Finding the biaxial strain in the (001) plane that gives MnSi (P2_13) a chosen density of states near the Fermi level

For MnSi (P2_13), which biaxial strain in the (001) plane gives a density of states near the Fermi level of 0.92 states/eV per atom, within 0.01 states/eV per atom? We answer this with calculations in VASP, using LDA. The geometries were not relaxed with the method used here but beforehand with PBEsol. A run may be requested at -2.25, -1.5, -0.75 and 0 %, but not at any other setting.

We begin at 0 %, which gives 0.90 states/eV per atom. With the first run already at an end of the range and its value too low, there was just one direction left to go. Moving that way to −1.5 % gave 0.95 states/eV per atom. A linear estimate from the last two runs puts the target at roughly −0.60 %. We therefore run at −0.75 %, the closest available setting, and obtain 0.92 states/eV per atom. Since this is close enough to 0.92 states/eV per atom, the search ends at this point.